**Cu5Br4F (I4/mmm): which pressure gave the lattice parameter c we were after**

We used Quantum ESPRESSO with PBEsol to work out which pressure gave Cu5Br4F (I4/mmm) a lattice parameter c of 4.9875 Å, allowing 0.0060 Å either way. Only the settings 0, 3, 6 and 9 GPa are admissible for the calculations.

At 0 GPa, the starting point, the calculation gave 5.0713 Å. Since pressure usually shortens the lattice parameters, and our value was too high, we went to 3 GPa next. It came out at 5.0353 Å. The linear estimate from the last two runs put the target at about 7.0 GPa, so we went to 6 GPa, the nearest available setting. That gave 4.9876 Å. That was within the tolerance, so we stopped there.